## Target mean nearest-neighbour distance of W5Mo2 (Fmmm): search over the strain along [010] under uniaxial stress

The mean nearest-neighbour distance of W5Mo2 (Fmmm) is to be brought to 2.7177 Å, within 0.0010 Å, by choosing the strain along [010] under uniaxial stress. Calculations use r2SCAN in the unnamed code. Only the settings 0, +1.2, +2.4 and +3.6 % are available for calculation.

The first run, at 0 %, gives 2.7356 Å.

At the starting setting, which lies at one end of the range, the value came out too high. All remaining candidates lie on one side of this setting. Of these, +1.2 % was run next. Its result is 2.7267 Å.

From a straight line through the last two results, the target lies at about +2.4 %. The next run is at +2.4 % and gives 2.7170 Å.

This run at +2.4 % gives 2.7170 Å, which meets the target of 2.7177 Å. The search took three runs.